# How biaxial strain in the (0001) plane controls the density of WSe2 (P6_3/mmc)

The task: find the biaxial strain in the (0001) plane at which the density of WSe2 (P6_3/mmc) comes to 9.804 g/cm³, within 0.020 g/cm³. The runs use PBE+D3(BJ) in GPAW 26.7.0. Only a limited set of settings is available. It consists of -1.6, -0.8, 0, +0.8 and +1.6 %.

Run one is at 0 %. It yields 9.553 g/cm³. We know that stretching a crystal usually lowers its density. The current value is too low. This points to −1.6 % as the next setting. The result is 9.805 g/cm³.

At −1.6 %, the result of 9.805 g/cm³ meets the target. In total, two runs were made. An interpolation between runs suggests exactly 9.804 g/cm³ at roughly −1.594 %.